For Ag (fcc), the share of Ag replaced by Pd is sought at which the volume per atom equals 16.026 Å³ to within 0.100 Å³. The calculations use PET-OMAD-S in UPET 0.3.1. Runs can be carried out at the following settings only: 0, 25, 50, 75 and 100 %.

At 75 %, the first calculation yields 15.000 Å³. Too low. With one run only, the direction is unclear, and a second run at 50 % is made. It yields 15.497 Å³. By a linear estimate from the last two runs, the target lies near 23 %. The closest available setting, 25 %, gives 16.030 Å³. This is within the tolerance, and the search ends here.